### Which pressure brings TiO2 (I4_1/amd) to the wanted band gap

You wanted to know at which pressure TiO2 (I4_1/amd) has a band gap of 2.089 eV, to within 0.007 eV. I ran PBEsol in FLEUR at several settings to find out. The setup allows runs at 0, 3, 6, 9 and 12 GPa, but not at any other setting.

The run at 6 GPa came first, with 2.034 eV.

The value was below the target, so I added a run at 0 GPa to see the direction. That gave 2.092 eV. That was close enough, so the search ended after two runs.